Which of the crystals of four elements has the formation energy I need

I looked for a crystal among 9 crystals of four elements with a formation energy of −0.421 eV/atom, give or take 0.100 eV/atom. Each candidate was calculated in turn with PBEsol in CP2K 2026.2.

I collected the mean nearest-neighbour distance of the candidates from earlier calculations in this table:

```
candidate	mean nearest-neighbour distance (Å)
Hg2Pb6Se5S3 (Pm)	2.78
LaYTa2O8 (P1)	2.04
AlInSbP (R3m)	2.50
NaLaHf2O6 (P4/mmm)	2.18
Zr2Hf3SnO2 (C2)	2.22
Al2Ga3InAs6 (Cm)	2.48
Y3Sc2AlN6 (Cm)	2.22
Ni3PdSi3Ge (Pm)	2.31
ZrHfTi2O8 (I-4)	1.90
```

In earlier results for crystals of four elements, the formation energy is mostly higher when the mean nearest-neighbour distance is larger. This trend guides the choice.

I began with Al2Ga3InAs6 and got −0.308 eV/atom. Above the target, so I went to a smaller mean nearest-neighbour distance. Ni3PdSi3Ge (2.31 Å) gives −0.489 eV/atom. That is close enough to −0.421 eV/atom, so the search ends with this crystal.